# Searching crystals of four elements for a desired volume per atom

We searched 16 crystals of four elements for a volume per atom of 28.365 Å³ (within 0.900 Å³). The volume per atom of each candidate was computed in turn with PBEsol in VASP.

Below, the candidates are listed together with their known mean atomic mass.

```
candidate    structure  mean atomic mass (u)
Cd6Sn2TeSe7         Pm                 99.52
Zn4PC4N7            P1                 27.41
Al2GaIn2Sb5        R3m                 96.21
TaVSi2Ge2           Cm                 72.22
VInSi2O8         I-4m2                 29.16
NiCuAg4Sn2       P-4m2                 98.89
Li5MoP2N        P4/mmm                 22.96
Co2NiMo2Si4       P3m1                 53.42
Mg2Pb2Te3Se       Fmm2                115.60
Cs2AgAuCl6      I4/mmm                 78.34
HfTi4V2N7          R3m                 40.71
Al4CoNiIr2        I4mm                 76.25
CsNaSn2Cl6      P4/mmm                 60.60
HfNb2NiSi4          Pm                 66.92
Sc2GaInN4         Pmmm                 41.31
ZrMoCS           P-6m2                 57.81
```

For crystals of four elements, earlier results indicate that the volume per atom is mostly larger where the mean atomic mass is higher. We rely on this when choosing candidates. First in line is Sc2GaInN4. Its volume per atom is 11.172 Å³. Since the value is too low, the next candidate should have a higher mean atomic mass. We chose Al2GaIn2Sb5, with 96.21 u, and found 31.256 Å³. Following a straight line through the previous two results, the target lies at a mean atomic mass of about 88.31 u. We therefore take Cs2AgAuCl6, whose mean atomic mass of 78.34 u is closest among the rest, and obtain 28.432 Å³. That result lies within the tolerance, which makes this crystal the one sought. The search took three runs in total.